### Identifying a crystal with a set minimum direct gap among crystals that contain antimony

One at a time, 12 crystals that contain antimony are calculated with r2SCAN in VASP until one gives a minimum direct gap of 2.3 eV within 0.1 eV.

Known values of mean atomic mass for all candidates are given in the following table.

| candidate | structure | mean atomic mass (u) |
|---|---|---|
| Al2GaInSbAs3 | P1 | 73.1 |
| NaSbO3 | Pnma | 38.5 |
| Ga2InSb2P | I-4m2 | 88.1 |
| Al2GaInSb3As | Pm | 84.8 |
| Al2Ga2Sb3As | R3m | 79.2 |
| Li3SbS4 | I-43m | 33.9 |
| GaBSbP | P3m1 | 58.3 |
| KIn3Sb2Te2 | P-4m2 | 110.3 |
| GaB2SbAs2 | I-4m2 | 60.5 |
| AlGa4InSb6 | Cm | 95.9 |
| GaSb4As5 | Cm | 93.1 |
| SnSbPS6 | R3 | 51.5 |

Within crystals that contain antimony, previous results link a higher mean atomic mass mostly to a smaller minimum direct gap. The next candidate is chosen with this in mind. The first candidate, GaSb4As5, gives a minimum direct gap of 1.0 eV. Next is SnSbPS6, whose mean atomic mass of 51.5 u is lower. Its result is 0.8 eV. This departure for SnSbPS6 shows that mean atomic mass does not fully determine the outcome. We continue with the remaining candidates. Since the value is too low, Li3SbS4 is tried next, having a lower mean atomic mass of 33.9 u. It yields 2.3 eV. With this, the crystal sought is found after three runs.